Finding the right pressure for a target density of TiIr3 (Cu3Au type)

For TiIr3 (Cu3Au type), which pressure brings the density to 18.476 g/cm³, give or take 0.020 g/cm³? We find out by running PBEsol in Quantum ESPRESSO 7.5. Calculations can be done at 0, 2, 4, 6 and 8 GPa and at no other settings.

The first run, at 0 GPa, gives 18.414 g/cm³. The current value is too low. From physics, pressure raises the density, so the search moves on to 4 GPa. The result is 18.635 g/cm³. A linear estimate from the last two points puts the target near 1.1 GPa, so we run at 2 GPa, the closest setting, and get 18.526 g/cm³. There is no setting that meets the target. It lies between the results for 0 GPa and 2 GPa, and neither is close enough. We keep 2 GPa as the closest, with 18.526 g/cm³, and note that a linear interpolation gives about 1.1 GPa for 18.476 g/cm³.